The question addressed here is what biaxial strain in the (110) plane gives KInTe2 (I4/mcm) a mean nearest-neighbour distance of 3.0769 Å, to within 0.0010 Å. Each step is a calculation with PET-MAD-S 1.6, carried out in UPET. The available settings are limited to 0, +1.5, +3 and +4.5 %.

At 0 %, the starting point, the result is 3.0476 Å. It is known that stretching a crystal usually moves its atoms apart. As the value at this point was too low, +3 % was chosen next and returned 3.0675 Å. The last two runs, joined by a straight line, point to about +4.4 %. Taking the nearest available setting, +4.5 %, gives 3.0774 Å. As this is close enough to the target of 3.0769 Å, no further runs were needed.